Finding the right biaxial strain in the (001) plane for a chosen mean nearest-neighbour distance in Ni2PdRuGe4 (Pm)

We look for the biaxial strain in the (001) plane that gives Ni2PdRuGe4 (Pm) a mean nearest-neighbour distance of 2.437 Å, within 0.001 Å. Each run is a PBE calculation in SIESTA 5.4.2. Runs were possible at a fixed set of settings only. These were -2.25, -1.5, -0.75 and 0 %.

The search begins at 0 %, with a result of 2.443 Å. It is known that stretching a crystal usually moves its atoms apart. With the value too high, the search turns to −1.5 %. The result there is 2.437 Å. That is within the tolerance, and the search ends.